## Finding the strain along [11-20] under uniaxial stress that gives MgGeN2 (R-3m) a chosen basal-plane lattice thermal conductivity at 300 K

The aim here is to find the strain along [11-20] under uniaxial stress that gives MgGeN2 (R-3m) a basal-plane lattice thermal conductivity at 300 K of 20.54 W/(m K) within 0.10 W/(m K). All calculations were done with PET-OMAD-S in UPET 0.3.1. Only -1, -0.5, 0, +0.5 and +1 % can be used as settings.

Starting at 0 %, I obtain 22.19 W/(m K). Because the result is too high and a single point gives no direction, the next run was at -0.5 %. It yields 22.87 W/(m K). A straight line through the last two runs reaches the target at about +1.21 %. The nearest available setting is +1 %, which gives 20.54 W/(m K). That is close enough to the target of 20.54 W/(m K), and no further runs were needed.